The task is to find which of 10 crystals that contain sulfur has an effective hole mass of 0.69 mₑ, within 0.02 mₑ. We shall calculate the effective hole mass with PBE+U in VASP 6.6.1, taking one candidate after another.

Here is the minimum direct gap of each candidate, as found in earlier calculations.

\begin{tabular}{lrr}
\hline
candidate & structure & minimum direct gap (eV) \\
\hline
InCuSeS & Cc & 0.32 \\
Li6ZnS4 & P6\_3mc & 3.22 \\
BaTiSO2 & P4/mmm & 1.18 \\
ZnPbSeS & P3m1 & 1.62 \\
ZnPbS2 & P3m1 & 1.60 \\
Zn2TeS & R3m & 0.46 \\
MgPbS2 & P3m1 & 1.77 \\
Zn2SeS & P3m1 & 1.72 \\
HgPbS2 & P3m1 & 0.80 \\
MgPb2SeS2 & P3m1 & 0.76 \\
\hline
\end{tabular}

Among crystals that contain sulfur, a larger minimum direct gap has mostly gone with a larger effective hole mass in earlier results, and this helps us decide what to try next.

1. The search starts with BaTiSO2, for which we obtain 0.62 mₑ.
2. Too low. Following the rule of thumb, we move to a larger minimum direct gap and try ZnPbS2 (1.60 eV), which gives 0.62 mₑ.
3. That is too low, so we pick a crystal with a larger minimum direct gap: MgPbS2, whose minimum direct gap is 1.77 eV. It gives 0.68 mₑ.

That is close enough to the target of 0.69 mₑ, so the search ends with this crystal.